Finding the biaxial strain in the (0001) plane at which Zr2Ti4NbN7 (R-3m) reaches a target volume per atom

Goal: find the biaxial strain in the (0001) plane that gives Zr2Ti4NbN7 (R-3m) a volume per atom of 10.31 Å³, to within 0.01 Å³. Method: PET-OMAD-S in UPET. The setting is limited to a fixed set. It can take 0, +0.5, +1 and +1.5 %, and nothing in between.

The search begins at 0 %, where the value is 10.16 Å³.

The current result is too low. We know that stretching a crystal usually gives it more volume. So we move to +1 %. The result there is 10.26 Å³.

The linear estimate from the last two runs is about +1.50 %. We take +1.5 %, the closest available setting. The result is 10.31 Å³.

That is close enough to 10.31 Å³. We stop here.